At what biaxial strain in the (0001) plane does WSnTe4 (P-6m2) have a volume per atom of 28.95 Å³, to within 0.10 Å³? I find out with calculations in Quantum ESPRESSO, using rev-vdW-DF2. For this question I am restricted to runs at -3, -1.5, 0, +1.5 and +3 %.

Beginning with 0 %, I get 28.31 Å³.

The value so far is too low. Since stretching a crystal usually gives it more volume, I move to +1.5 %, which gives 29.02 Å³. This result lies close enough to 28.95 Å³, and the search ends after two runs.